**Searching crystals of space group R-3m for a target formation energy**

Calculations with PBEsol in SIESTA are run on one candidate at a time to find which of 10 crystals of space group R-3m has a formation energy of -0.7534 eV/atom, within 0.1000 eV/atom. The following table lists the candidates together with their mean atomic masses, which were available beforehand.

| candidate | mean atomic mass (u) |
|---|---|
| YInN2 | 58 |
| Zr2Ta3 | 145 |
| Zr4WC5 | 61 |
| Sn7Se5S2 | 92 |
| ScAlN2 | 25 |
| LiAlO2 | 16 |
| Ge2SeS | 64 |
| Zr3NbO8 | 41 |
| NaLi3Nb4N8 | 33 |
| Ta2NiRuSi2 | 96 |

Earlier results for crystals of space group R-3m show that those with a higher mean atomic mass mostly have a higher formation energy, and this guided the choice of candidates. For ScAlN2, the first crystal tried, the result is -1.8836 eV/atom. The value falls short, so Ge2SeS is calculated next, as its mean atomic mass of 64 u is higher. This gives -0.3166 eV/atom. The last two results, joined by a straight line, point to a mean atomic mass of about 53 u. Since YInN2 comes nearest among those left, with 58 u, it is calculated next and gives -1.1087 eV/atom. The result is too low. A crystal with a higher mean atomic mass is chosen next, namely Zr4WC5, with 61 u, and the calculation gives -0.7834 eV/atom. This crystal is therefore the one the search was looking for, found after four runs.